At which biaxial strain in the (001) plane does the density of Cd2HgS3 (Imm2) reach 5.839 g/cm³, to within 0.008 g/cm³? Calculations with Stillinger-Weber in LAMMPS 22 Jul 2025 answer this. Runs are possible only at -2.25, -1.5, -0.75 and 0 %.

At 0 %, the first calculation gives 5.790 g/cm³. The value so far is too low. Since stretching a crystal usually lowers its density, the next setting is -0.75 %, on the side this points to. It gives 5.839 g/cm³. This lies close enough to the target of 5.839 g/cm³, and the search stops after two runs.